Search over thickness of a hydrogen-capped film with (110) faces for SiC (zinc blende). Target band gap: 2.717 eV within 0.030 eV. Each run is a PBE+D3(BJ) calculation in Quantum ESPRESSO. The crystal structures were relaxed beforehand with PBE. Calculations can be done for 4.6, 6.2, 7.7 and 9.3 Å and for no other settings.

The search starts at 7.7 Å, which gives 2.081 eV. The value lies below the target. A second run at 4.6 Å should show the direction. It gives 2.720 eV. The target was 2.717 eV. This result is within the tolerance. No further runs are needed.